Screening crystals of space group C222 for a target formation energy

The target is a formation energy of 0.309 eV/atom, within 0.020 eV/atom. There are 11 crystals of space group C222 to choose from. Each is calculated in turn with LDA in the unnamed code.

The mean nearest-neighbour distance of every candidate is known from earlier calculations. We list them below.

| candidate | mean nearest-neighbour distance (Å) |
|---|---|
| CuAuSn8 | 2.75 |
| Zn5CdTe6 | 2.65 |
| MnFe3Ge8 | 2.46 |
| AuPdSn8 | 2.77 |
| CoAuSn8 | 2.66 |
| W2MoSn6 | 2.86 |
| NiAuSn8 | 2.69 |
| TaVSi4 | 2.49 |
| CrFe3Ge8 | 2.47 |
| WMo2Sn6 | 2.86 |
| TiFe3Ge8 | 2.48 |

For crystals of space group C222, earlier results link the mean nearest-neighbour distance and the formation energy. A larger mean nearest-neighbour distance mostly means a higher formation energy. The choice of candidates follows this rule.

The first candidate is AuPdSn8. Its formation energy comes out at −0.207 eV/atom.

This is under the target. Next is W2MoSn6, with a larger mean nearest-neighbour distance of 2.86 Å. The result is 0.306 eV/atom.

This crystal is the one we looked for. The search ends here.